## A target transverse speed of sound among crystals that contain sulfur

Which of these 11 crystals that contain sulfur reaches a transverse speed of sound of 3.33 km/s, within 0.03 km/s? We find out by running PBEsol in CP2K on one candidate after another.

The mean atomic mass is already known for every candidate, as listed below.

<table>
<tr><th>candidate</th><th>structure</th><th>mean atomic mass (u)</th></tr>
<tr><td>Zn4TeSeS2</td><td>P3m1</td><td>67</td></tr>
<tr><td>Ba2HfSe2S2</td><td>I4/mmm</td><td>96</td></tr>
<tr><td>HfSO</td><td>P2_13</td><td>76</td></tr>
<tr><td>GeSnTeS</td><td>R3m</td><td>88</td></tr>
<tr><td>Hf2P2S</td><td>P-3m1</td><td>90</td></tr>
<tr><td>CoS</td><td>rock salt</td><td>45</td></tr>
<tr><td>Sc2AlGaS5O</td><td>Cm</td><td>36</td></tr>
<tr><td>LiInS2</td><td>I4_1/amd</td><td>46</td></tr>
<tr><td>Al2CuAuS4</td><td>I-4</td><td>55</td></tr>
<tr><td>Al2GaInS6</td><td>P-3m1</td><td>43</td></tr>
<tr><td>Hf2SN2</td><td>P6_3/mmc</td><td>83</td></tr>
</table>

Among crystals that contain sulfur, a higher mean atomic mass mostly goes with a lower transverse speed of sound, according to earlier results. That helps us pick the next candidate.

1. We begin with Zn4TeSeS2, which gives 2.38 km/s.
2. The value is too low. Going to a lower mean atomic mass, the next candidate is Sc2AlGaS5O at 36 u, giving 3.33 km/s.

This crystal meets the target, and we stop after two runs.